For Al7Pt4Ir (P2/m), the mean nearest-neighbour distance depends on the pressure. Using PET-OMAD-S in UPET, we search for the pressure that gives 2.431 Å, within 0.006 Å. Consider only 0, 4, 8 and 16 GPa, since runs at any other setting are not possible here.

Start with 4 GPa. The result is 2.465 Å. The current result is too high. It is known that pressure usually brings the atoms closer together. The search therefore moves to 8 GPa, which gives 2.449 Å.

Drawing a straight line through the last two results puts the target near 12.5 GPa. The closest setting available is 16 GPa. It gives 2.420 Å. No available setting meets the tolerance. The target 2.431 Å falls between the results for 8 GPa and 16 GPa, which are adjacent settings. The closest result is 2.420 Å, at 16 GPa. A straight line between the two results gives about 13.0 GPa for the target.

The complete sequence of runs is summarized below.

| pressure (GPa) | mean nearest-neighbour distance (Å) |
|---|---|
| 4 | 2.465 |
| 8 | 2.449 |
| 16 | 2.420 |